**Adjusting share of Li replaced by Na to set the volume per atom of LiLuRhSb (F-43m)**

The question is at which share of Li replaced by Na the volume per atom of LiLuRhSb (F-43m) equals 17.902 Å³, to within 0.080 Å³. It is answered by r2SCAN calculations carried out in the unnamed plane-wave code. Runs are available only at the following settings: 0, 33.3, 66.7 and 100 %.

The initial calculation at 66.7 % yields 18.427 Å³. The value is too high, and the direction of change is not yet known. A second run at 100 % gives 18.919 Å³. The last two results, joined by a straight line, put the target near 31 %. The run is made at 33.3 %, the closest available setting, and gives 17.922 Å³. This value lies within the tolerance around the target of 17.902 Å³, so the search stops here.